### Finding the strain along [001] under uniaxial stress that gives Y2Sc2AlIn3N8 (P2) the wanted transverse strain

For Y2Sc2AlIn3N8 (P2), we want the strain along [001] under uniaxial stress at which its transverse strain equals -0.56 % within 0.06 %. Runs with CHGNet 0.3.0 in the chgnet package settle this. Only the settings -1.5, -0.75, +0.75 and +1.5 % were available for the calculations.

Our first run is at -1.5 %, and it comes out at 0.61 %. The value so far is too high. Since a crystal that is stretched in one direction usually shrinks across it, the next setting should lie on the side that corrects this, so we try +0.75 %, which gives -0.27 %. From the last two runs, a linear estimate gives about +1.49 %. We take the nearest available setting, +1.5 %, and obtain -0.55 %. With this result inside the tolerance, we can stop the search.